Which share of Te replaced by Se gives ZnCd3Te3S (Amm2) the wanted density

To find the share of Te replaced by Se at which the density of ZnCd3Te3S (Amm2) is 5.563 g/cm³, within 0.010 g/cm³, I ran a series of calculations with PET-OMat-S+D3(BJ) in UPET 0.3.1. I should add that I can only run the calculations at 0, 33.3, 66.7 and 100 % and at nothing in between.

To begin with I tried 66.7 %, which gave 5.411 g/cm³. It was too low, and without a second point I had no idea which way to go, so I ran 100 % as well, giving 5.320 g/cm³. A straight line through the last two runs reaches the target at about 11 %, and the nearest setting available is 0 %, which gave 5.564 g/cm³. Since this lies within the tolerance, the search was complete after three runs.